We have 14 crystals that contain silicon, and we want the one whose minimum direct gap comes to 4.0 eV, give or take 0.2 eV. Each candidate gets its own TPSS calculation in VASP.

We start from what earlier calculations tell us about the mean nearest-neighbour distance of each candidate:

```
candidate	mean nearest-neighbour distance (Å)
MgSiO3 (R3c)	1.82
SiSn (P6_3mc)	2.61
NbSi2BiO8 (I-4m2)	1.74
SiC (wurtzite)	1.89
HfSi4GeN8 (R3m)	1.87
SiGeO4 (Imm2)	1.65
TaSi2BiO8 (I-4m2)	1.74
LuYSi2O7 (C2)	1.74
Si3Ge (P3m1)	2.37
SiGe (zinc blende)	2.42
TiSiO4 (Cmmm)	1.83
SnSiO4 (Imm2)	1.70
SiGeO4 (P-42_1m)	1.80
Si3Ge5 (P3m1)	2.42
```

Earlier results for crystals that contain silicon show that those with a larger mean nearest-neighbour distance mostly have a smaller minimum direct gap, and we use this to guide the choice.

We start with Si3Ge5, and its minimum direct gap comes out as 0.5 eV. With the value below the target, NbSi2BiO8 is tried next for its smaller mean nearest-neighbour distance of 1.74 Å. The result is 1.0 eV. As the result falls short of the target, SiGeO4 (Imm2), with a smaller mean nearest-neighbour distance of 1.65 Å, is calculated next and gives 3.9 eV. This result is close enough to 4.0 eV, which makes it the crystal we were after.